The biaxial strain in the (0001) plane is adjusted until the volume per atom of W2Te2SeS (P3m1) lies within 0.1 Å³ of 22.0 Å³. Each run uses LDA as implemented in GPAW. Only the settings -3, -1.5, 0, +1.5 and +3 % are accessible in the calculations.

Starting at 0 %, the calculation returns 21.0 Å³. The last result was too low. The correction follows from the fact that stretching a crystal usually gives it more volume. The next run was made at +1.5 %. This gave 21.5 Å³.

A linear estimate puts the target at roughly +3.0 %. The nearest setting, +3 %, gives 22.0 Å³. The result meets the target of 22.0 Å³ within the tolerance. No further run is needed, and the search ends after three runs.